Calculations with G0W0@PBEsol in VASP are used to find, among 9 crystals that contain germanium, one with a minimum direct gap of 4.21 eV within 0.20 eV. Each calculation treats a single candidate. Before these calculations, the structures were relaxed with LDA.

The following table lists the candidates together with the mean atomic mass of each, already known.

```
candidate        mean atomic mass (u)
HfGeO4 (Cmmm)                   52.52
GeO2 (Fd-3m)                    34.88
MgZnGe2O6 (R3)                  33.09
SiGeSe2S2 (C2)                  53.80
ZrGeO4 (Pmmn)                   37.98
Si2Ge3Sn (Imm2)                 65.46
GeO2 (P3_221)                   34.88
GeSnO3 (Amm2)                   47.87
SiGe (R-3m)                     50.36
```

In earlier results for crystals that contain germanium, the mean atomic mass and the minimum direct gap mostly move in opposite directions, a higher mean atomic mass corresponding to a smaller minimum direct gap. This trend directs the search.

Starting with HfGeO4, one obtains 3.59 eV. The value lies below the target. Choosing a lower mean atomic mass, the next candidate is GeSnO3 at 47.87 u, giving 4.22 eV. With this result the search among the crystals is complete, after two runs.